# A search among crystals that contain beryllium for a crystal with a given volume per atom

The volume per atom of 12 crystals that contain beryllium is to be calculated with PBE in VASP 6.6.1, one candidate at a time, until one meets 14.90 Å³ within 0.80 Å³.

The candidates and their known mean atomic mass are listed below.

```
candidate  structure  mean atomic mass (u)
ZnBe3Se4       F-43m                  51.0
Be2SeO2        P-6m2                  25.8
Li4BeP2       P6/mmm                  14.1
Be3NiS4        P-43m                  26.7
MgBe2Te2O     P6/mmm                  52.3
BeH2            P4mm                   3.7
Be6S           Fm-3m                  12.3
BeHg3Te4       I-42m                 140.1
Be3CuTe        Pm-3m                  43.6
Be3CdSe        Pm-3m                  43.7
Be5Ir         P6/mmm                  39.5
BeS2            P4mm                  24.4
```

Previous results for crystals that contain beryllium suggest that their volume per atom mostly rises with the mean atomic mass, being larger where the mean atomic mass is higher. This relation guided which candidates were tried.

The first calculation, for Be5Ir, yields 8.82 Å³.

To raise the result, we choose a crystal with a higher mean atomic mass, MgBe2Te2O at 52.3 u, which gives 24.29 Å³.

The straight line through the last two points reaches the target at a mean atomic mass near 44.5 u, and Be3CdSe, whose mean atomic mass of 43.7 u is closest among those left, yields 17.14 Å³.

Following a linear estimate of about 41.0 u for the mean atomic mass, we choose Be3CuTe, the closest remaining candidate at 43.6 u, and obtain 14.94 Å³.

The search ends with Be3CuTe, whose result of 14.94 Å³ meets the target of 14.90 Å³, after four runs.